The aim was to find the pressure at which the density of NiCuAgSn (R3m) reached 10.244 g/cm³, within 0.060 g/cm³. This was determined by calculations with PBEsol in the unnamed code. Calculations could be carried out only at 0, 5, 10 and 20 GPa.

The first run, at 5 GPa, gave 10.101 g/cm³.

20 GPa was tried next and gave 10.920 g/cm³. It had been chosen because the value was too low and because pressure raises the density.

The runs at 5 GPa and 20 GPa enclosed the target. A run at 10 GPa, lying between them, gave 10.402 g/cm³.

The search ended without a matching setting. Between 5 GPa and 10 GPa, which were adjacent, the results bracketed 10.244 g/cm³ without either lying within the tolerance. The nearest value, 10.101 g/cm³, belonged to 5 GPa. A straight line through both results crossed 10.244 g/cm³ near 7.4 GPa.